# Strain along [0001] under uniaxial stress needed for a given volume per atom of MgZnO2 (P3m1)

For MgZnO2 (P3m1), the strain along [0001] under uniaxial stress is adjusted until the volume per atom comes to 11.81 Å³, within 0.01 Å³. The volume per atom is calculated with rigid-ion Morse in LAMMPS. Runs are available only at -3, -2, -1 and 0 %.

Starting at 0 %, the calculation gives 11.84 Å³.

So far the result is too high. Because stretching a crystal usually gives it more volume, the search moved to −2 %. That run gave 11.77 Å³.

A linear estimate from the last two runs puts the target near −0.9 %. The closest setting is −1 %, which gives 11.81 Å³.

This value lies close enough to the target of 11.81 Å³. The search is complete.